A density of 9.716 g/cm³, within 0.020 g/cm³, was sought for PdSb (NiAs type) by varying the pressure. All runs were performed with PET-OMAD-S in UPET. Runs are restricted to the settings 0, 1, 2 and 4 GPa.

At 0 GPa, the first calculation yielded 9.393 g/cm³. The result up to this point was too low. This, together with the fact that pressure raises the density, led to 2 GPa being calculated next, and 9.557 g/cm³ was obtained.

By a linear estimate, the target is reached at about 3.9 GPa. The run at the nearest setting, 4 GPa, yielded 9.711 g/cm³. With this, the target was reached to within the tolerance after three runs in total.